There are 12 crystals of four elements to choose from, and the target is a longitudinal speed of sound of 4.78 km/s, within 0.10 km/s. Each candidate gets its own PBEsol calculation in VASP.

The table below lists the mean nearest-neighbour distance of each candidate, taken from earlier calculations.

```
candidate	mean nearest-neighbour distance (Å)
AlGa3P2N2 (P3m1)	2.0487
MgZnHF3 (Cmcm)	1.8492
Li2ZnCdAs2 (P-4m2)	2.6059
LiSiBS4 (I-4)	2.0263
Be2Cd3TeS4 (I-4m2)	2.3435
Be3CdSe3S (R3m)	2.2365
Cs2SnBr4Cl2 (I4/mmm)	2.8221
MgZnCdO3 (Cm)	2.0061
AlGa2AsP2 (Imm2)	2.3712
Mg3CdSe2S2 (Cmm2)	2.4946
Cd5HgTe4Se2 (P3m1)	2.7268
Zn4TeSeS2 (Pm)	2.3740
```

Earlier results for crystals of four elements show that those with a larger mean nearest-neighbour distance mostly have a lower longitudinal speed of sound, which helps guide the choice.

The search starts with AlGa2AsP2, which gives 6.00 km/s. Above the target, then. Next in line is Cd5HgTe4Se2, chosen for its larger mean nearest-neighbour distance of 2.7268 Å, and it gives 3.18 km/s. Joining the last two results with a straight line points to a mean nearest-neighbour distance of roughly 2.5250 Å. That makes Mg3CdSe2S2, with 2.4946 Å, the next choice. It returns 4.71 km/s. This crystal fits, and the search ends here.